Sought: the thickness of a film with (11-20) faces that gives HfWN2 (P-6m2) a surface energy of 2.476 J/m², within 0.009 J/m². All runs were made with PBE in the unnamed code. No settings other than 4.4, 5.9, 7.4 and 8.8 Å were considered in the calculations.

The first run, at 7.4 Å, gives 2.337 J/m². The value is too low. Since one run does not show which way to go, a second run is made at 8.8 Å. It gives 2.304 J/m². The search is turned to the other side, to 5.9 Å, because the last step went the wrong way. The result is 2.358 J/m². Continuing in the same direction, a run at 4.4 Å is made, as the last step fell short. It yields 2.477 J/m². The deviation from the target is within the tolerance. The search was therefore closed.